The question is at which biaxial strain in the (001) plane the mean nearest-neighbour distance of CoNi3Si2Ge2 (Pm) reaches 2.3079 Å, within 0.0020 Å. Calculations with PBEsol in the unnamed code answer it. Runs are available only at 0, +1.5, +3 and +4.5 %.

Run one is at 0 % and gives 2.2876 Å. The last result was too low. The next setting was chosen on the side indicated by a known effect. That effect is that stretching a crystal usually moves its atoms apart. With +3 %, the value is 2.3080 Å. The target of 2.3079 Å is reached within the tolerance. The search ends here after two runs.